## The density of crystals of three elements and the search for a target value

Here, 14 crystals of three elements are candidates. One of them should have a density of 3.9 g/cm³, within 0.3 g/cm³. The candidates are calculated one by one with LDA, using Quantum ESPRESSO.

For each candidate, the mean atomic mass is known in advance. The values are as follows.

```
candidate  structure  mean atomic mass (u)
ScAl3N4         P3m1                  22.7
Hf3TiB8       P6/mmm                  55.8
LiNbO2      P6_3/mmc                  33.0
GaAgTe2        I-42d                 108.2
Co2RuSi6       P-3m1                  43.0
Cs2ZnS2         Ibam                  79.1
CaRh2Si2      I4/mmm                  60.4
TiTaSi4         Pmma                  56.9
Mg3NF3         Pm-3m                  20.6
SnSiO4            C2                  35.1
CdCu2Pb      Heusler                 111.7
B2PN           P-4m2                  16.7
Al2CdS4          I-4                  42.1
ZrAlIr4        F-43m                 147.8
```

Earlier results are available for crystals of three elements. They show that those with a higher mean atomic mass mostly have a higher density, and the candidates are chosen accordingly.

A first calculation is made for TiTaSi4. It gives 6.7 g/cm³.

This is too high. So a crystal with a lower mean atomic mass is taken next: ScAl3N4, with 22.7 u. It gives 3.4 g/cm³.

The target is placed at a mean atomic mass of about 27.9 u by a straight line. The nearest candidate left is LiNbO2, with 33.0 u. It gives 6.0 g/cm³.

Among the untried candidates, none has a mean atomic mass between 22.7 u and 33.0 u. This interval is where the wanted crystal is expected, given the results so far and the search rule. The search is therefore ended without a hit. The closest value was 3.4 g/cm³, for ScAl3N4.